# Finding the biaxial strain in the (0001) plane at which ZnSiN2 (R3m) reaches a target density

At which biaxial strain in the (0001) plane does the density of ZnSiN2 (R3m) reach 5.18 g/cm³, within 0.02 g/cm³? We answer this with PBEsol calculations in Quantum ESPRESSO. The choice is limited to -4.5, -3, -1.5 and 0 %. A run at a setting in between is not possible.

The first run, at 0 %, gives 4.84 g/cm³. With the value too low, and knowing that stretching a crystal usually lowers its density, we choose -3 %. This run gives 5.06 g/cm³. Fit a straight line to the last two points. It predicts the target at about -4.6 %. So we try -4.5 %, which gives 5.18 g/cm³. The value matches 5.18 g/cm³ within the tolerance, and no further run is needed.

The next table gives every run from this text, from first to last.

| strain (%) | density (g/cm³) |
|---|---|
| 0 | 4.84 |
| -3 | 5.06 |
| -4.5 | 5.18 |